# The band gap of crystals that contain tin and a search for a target value

Using the unnamed code with PBE, the band gap is calculated for one candidate at a time, to find which of 11 crystals that contain tin has a value of 1.833 eV, within 0.070 eV.

From previous calculations, the volume per atom is known for all of the candidates. These values are collected in the table.

```
candidate      structure  volume per atom (Å³)
ZnSnBi2O6             Cm                15.014
NaSn2As2            C2/m                26.805
GaSn           NiAs type                25.032
GeSnO2              Imma                17.203
Ba3HfSn2O9        P4/mmm                14.669
Ti2Sn3O10           Cmm2                11.813
ZrHfSn2O6         P4/mmm                14.419
MgZn3Sn2Se3S3       P31m                26.077
K2La2ZrSn3O12       I4mm                13.967
In4Au6SnBi          C2/m                23.461
Mg3Sn           P6_3/mmc                22.820
```

Earlier results for crystals that contain tin show that those with a larger volume per atom mostly have a lower value of the band gap. This was used to guide the choice of candidates. ZnSnBi2O6 is calculated first, with a result of 1.719 eV. The value is too low. The next choice is therefore ZrHfSn2O6, which has a smaller volume per atom of 14.419 Å³, and its result is 1.784 eV. This result is close enough to the target of 1.833 eV, so the search ends with this crystal after two runs.